For MnFe2Ni5Pt4 (Pmm2), the strain along [100] under uniaxial stress yielding a density of 13.908 g/cm³ to within 0.010 g/cm³ is sought. PBEsol calculations with VASP are used for this purpose. The accessible settings were limited to -3, -1.5, 0, +1.5 and +3 %, and no intermediate values were considered.

The first run, at +1.5 %, gives 13.750 g/cm³.
The current value was too low. Given that stretching a crystal usually lowers its density, a run at 0 % was carried out, and 13.807 g/cm³ was found.
The target is estimated at roughly -2.7 % by a straight line through the last two points. The calculation is performed at the nearest available setting, -3 %, giving 13.904 g/cm³.
The tolerance is therefore satisfied, and the search was completed after three runs.